For LiZn (R-3m), we look for the pressure that gives a mean nearest-neighbour distance of 2.584 Å within 0.004 Å. Each run is a calculation with AM05 in SIESTA. The setup permits calculations at 0, 1.5, 3 and 6 GPa, and no other values can be chosen.

At 0 GPa, the calculation yields 2.658 Å. Because the current value is too high and pressure usually brings the atoms closer together, the setting is moved accordingly. The run at 1.5 GPa gives 2.641 Å.

From the last two runs, a linear estimate gives about 6.5 GPa. The next run is made at 6 GPa, the setting closest to it, with the result 2.584 Å. Since this is within the tolerance, the search is complete.

All of the runs discussed so far are collected in the following table, in the order of execution.

| pressure (GPa) | mean nearest-neighbour distance (Å) |
|---|---|
| 0 | 2.658 |
| 1.5 | 2.641 |
| 6 | 2.584 |